The task is to find, among 10 crystals that contain oxygen, one whose electronic permittivity is 2.1 within 0.2. Candidates are calculated one by one with PBEsol, using VASP. As a starting point, the band gap of each candidate is taken from earlier calculations and shown in the table.

| candidate | structure | band gap (eV) |
|---|---|---|
| Si3SnO8 | Pmmm | 3.04 |
| TiSnO3 | Amm2 | 1.18 |
| CsNaI2O8 | R-3m | 2.32 |
| BaW2PbO8 | I-4 | 3.60 |
| TiPbBi2O6 | R3 | 2.02 |
| MgHfO3 | R3c | 5.20 |
| CaZrMoO6 | P312 | 2.71 |
| CsAgO | I4/mmm | 1.42 |
| SiO2 | Ama2 | 5.67 |
| ScGa2BiO6 | R3 | 2.97 |

For crystals that contain oxygen, earlier results link a larger band gap to a lower electronic permittivity in most cases. The choice of the next candidate follows this rule.

A first calculation, for BaW2PbO8, yields an electronic permittivity of 4.3.

Since the value exceeds the target, the search moves to MgHfO3, whose band gap of 5.20 eV is larger. Its result is 4.1.

With the last value too high, SiO2 is taken next, as its band gap (5.67 eV) is larger. The calculation yields 2.2.

With this result inside the tolerance, the search among the crystals stops here.